## Choosing among crystals of space group Imm2 that contain selenium by their bulk moduli

We search 14 crystals of space group Imm2 that contain selenium for a bulk modulus of 54.43 GPa, allowing 1.00 GPa. The candidates are calculated one after another with Stillinger-Weber, using LAMMPS. From earlier calculations we know the volume per atom of each candidate. These values are collected below.

```
candidate   volume per atom (Å³)
Zn2HgTe2Se                 28.14
Hg3SeS2                    26.08
Zn4HgTeSe4                 24.96
ZnCd2Te2Se                 29.93
Cd4HgTe4Se                 32.66
ZnHg4Se3S2                 25.75
Hg7Se6S                    27.69
Zn3TeSeS                   23.84
ZnCd4Se2S3                 24.81
ZnHg2SeS2                  24.34
ZnCdHgSe3                  26.08
Cd5Te2Se2S                 29.47
Cd5Te4Se                   32.64
Cd2HgSeS2                  25.87
```

Earlier results for crystals of space group Imm2 that contain selenium show that those with a larger volume per atom mostly have a lower bulk modulus. This guides the choice. For the first candidate, Cd5Te2Se2S, the calculation gives 48.95 GPa. This is too low, so the next candidate should have a smaller volume per atom: Zn2HgTe2Se, with 28.14 Å³. It gives 54.10 GPa. The search is therefore complete after two runs, and this crystal is the answer.